Calculations in SIESTA 5.4.2 with vdW-DF-cx give the density of one candidate at a time. The search covers 12 crystals of space group R-3m. The target is 7.06 g/cm³, within 0.20 g/cm³.

Known beforehand is the mean atomic mass of each candidate:

```
candidate	mean atomic mass (u)
In2Te3	122.5
CoCl2	43.3
CaLi4CdSn2	52.2
CaLi4ZnSn2	46.3
Zn2Sn3O5	56.7
Hg2TeS	140.2
HfTa2Nb2N5	79.6
CaLi4HgSn2	63.2
GeBi2As2I2	127.7
MnS	43.5
Zr2HfTi2N5	52.7
ZnNi	62.0
```

We can use a trend here. Earlier results for crystals of space group R-3m show that the density is mostly higher where the mean atomic mass is higher. This points to the next candidate. The search begins with Hg2TeS. It gives 9.94 g/cm³. Too high. We move to a lower mean atomic mass and pick In2Te3 (122.5 u). The result is 6.58 g/cm³. Next comes a linear estimate: a mean atomic mass of about 125.0 u. That points to GeBi2As2I2, whose mean atomic mass is 127.7 u. It gives 7.02 g/cm³. This is within the tolerance. It is the crystal we were looking for.